**The volume per atom of MgSiO3 (R-3) as a function of biaxial strain in the (11-20) plane**

The question is at which biaxial strain in the (11-20) plane the volume per atom of MgSiO3 (R-3) reaches 9.105 Å³, within 0.040 Å³. Calculations with HSE06 in VASP 6.6.1 answer it. Calculations are available only at -3, -1.5, 0, +1.5 and +3 %, so the answer must be chosen from these settings.

At 0 %, the starting point, the result is 8.728 Å³. It is known that stretching a crystal usually gives it more volume. The present value is too low, so the search moves to +3 % and obtains 9.120 Å³. The target of 9.105 Å³ is thereby reached within the tolerance, after two runs in total.